The question to be answered is at which biaxial strain in the (110) plane the density of RbCl (CsCl type) reaches 3.49 g/cm³, within 0.01 g/cm³. It is answered by calculations with PBEsol in Quantum ESPRESSO 7.5. The settings at which a calculation may be performed are restricted to -2.4, -1.2, 0, +1.2 and +2.4 %.

A starting value of 3.43 g/cm³ is obtained at 0 %. It is known that stretching a crystal usually lowers its density. With the current value too low, the setting is therefore moved to -2.4 %, and 3.54 g/cm³ is obtained. Drawing a straight line through the two most recent results places the target at about -1.3 %. The calculation is carried out at -1.2 %, the setting closest to this, giving 3.48 g/cm³. The required value, 3.49 g/cm³, is reproduced within the tolerance, and the search is concluded.